This section determines, by vdW-DF-C09 calculations in SIESTA 5.4.2, the biaxial strain in the (0001) plane that brings the band gap of Si4SnC5 (P3m1) to 0.91 eV within 0.01 eV. Before the calculations reported here, each structure was relaxed using PBEsol. Runs can be performed at -0.75, 0, +0.75 and +1.5 %, and at no other setting.

Run 1: at 0 %, result 0.75 eV. Result below target, direction unknown. Second run at +0.75 %: 0.84 eV. The linear estimate based on the last two runs is +1.33 %. At +1.5 %, the nearest setting available, the result is 0.91 eV. The tolerance is met, and no further runs are needed. The search took three runs.